Among 12 crystals that contain titanium, one with a refractive index of 2.32 within 0.03 is the goal. We compute the refractive index candidate by candidate with PBEsol in Quantum ESPRESSO 7.5. The following table reports the band gap of each candidate as known from earlier calculations.

\begin{tabular}{lrr}
\hline
candidate & structure & band gap (eV) \\
\hline
TiSi2O6 & C2 & 4.3 \\
TiZnO3 & R-3 & 3.1 \\
TiPdGe & half-Heusler & 0.7 \\
CaTiO3 & cubic perovskite & 1.9 \\
ZrTiO4 & I4\_1md & 2.4 \\
ZrTiO4 & P2\_1/c & 2.2 \\
ZrTiPb2O6 & I4mm & 2.2 \\
Li2TiSiO5 & P4/nmm & 3.4 \\
Sc2Ti2O7 & C2/m & 3.7 \\
CaTiO3 & I4/mcm & 2.4 \\
BaSrHfTiO6 & F-43m & 2.5 \\
Ti2GeO6 & C222 & 3.8 \\
\hline
\end{tabular}

Earlier results for crystals that contain titanium show that those with a larger band gap mostly have a lower refractive index, and this guides the choice of the next candidate.

For the first candidate, CaTiO3 (cubic perovskite), the calculation gives 2.51. That is too high, so the next candidate has a larger band gap: ZrTiO4 (P2_1/c), at 2.2 eV. It gives 2.53. Against expectation, ZrTiO4 (P2_1/c) lands further from the target. The band gap alone does not govern the result, so we keep searching. Since the value is too high, the search moves to ZrTiO4 (I4_1md), whose band gap is larger at 2.4 eV. Its result is 2.52. To bring the result down, the next candidate is BaSrHfTiO6, whose band gap of 2.5 eV is larger. It gives 2.31. This crystal fits the target of 2.32, and the search concludes after four runs in total.